At which biaxial strain in the (0001) plane does the band gap of MgSiN2 (P3m1) reach 1.35 eV, within 0.01 eV? We answer this with PBE calculations in VASP. Only the settings 0, +0.5, +1 and +1.5 % are available, so the search is limited to these values.

Run one is at 0 %. It gives 1.46 eV.

The value from the first run, made at the extreme setting, is too high. With only one direction left, we take +1 % next. The result is 1.35 eV. This is within the tolerance, so the search ends here.